The minimum direct gap of crystals of space group P6_3/mmc: a screening for a target value

The search covers 8 crystals of space group P6_3/mmc. The target is a minimum direct gap of 1.41 eV with a tolerance of 0.03 eV, and each candidate is calculated singly with rSCAN in VASP.

For each candidate, earlier calculations provide the volume per atom. They are summarised below.

\begin{tabular}{lr}
\hline
candidate & volume per atom (Å³) \\
\hline
YN & 17.087 \\
Na3Sb & 29.126 \\
K3Sb & 43.347 \\
MgS2 & 20.292 \\
ScN & 13.427 \\
Si & 20.055 \\
Li3Sb & 19.877 \\
PbTe & 43.224 \\
\hline
\end{tabular}

In crystals of space group P6_3/mmc, the minimum direct gap and the volume per atom have mostly varied in opposite directions in earlier results. The search relies on this tendency when choosing candidates.

1. The search starts with Si, which gives 1.61 eV.
2. Since the result is too high, a candidate with a larger volume per atom is chosen. MgS2 has a volume per atom of 20.292 Å³ and gives 1.41 eV.

This crystal meets the target of 1.41 eV within the tolerance. Two runs were needed in total.